Choosing from crystals that contain arsenic by effective hole mass

To find which of 12 crystals that contain arsenic comes within 0.008 mₑ of an effective hole mass of 0.278 mₑ, I ran TPSS in VASP for one candidate at a time. These values rest on structures relaxed with r2SCAN.

The band gap for each candidate, from earlier calculations:

```
candidate            band gap (eV)
Al2AsP (Ima2)                1.341
Ga5As4P (R3m)                0.812
Al5Ga3Sb3As5 (Cm)            0.416
Al5InSb2As4 (Pm)             0.757
Al3Ga2InAs5P (Cm)            1.202
Al5InAs5P (Cm)               1.516
AlGa5As2P4 (Cm)              1.464
AlGa4InAs5P (Cm)             0.700
Al5InSbAs5 (Pm)              1.025
CsHgAs3O6 (R3)               1.690
GaAl3As4 (Cc)                1.503
Al2Ga2SbAs2P (Aem2)          0.801
```

Earlier results for crystals that contain arsenic point to a rule that holds for most of them: a larger band gap goes with a larger effective hole mass. The candidates were picked on that basis.

The search begins with AlGa5As2P4, whose effective hole mass is 0.213 mₑ.

Too low. I moved to a larger band gap with Al5InAs5P (1.516 eV), which gives 0.279 mₑ.

That meets the target of 0.278 mₑ, and the search stops after two runs.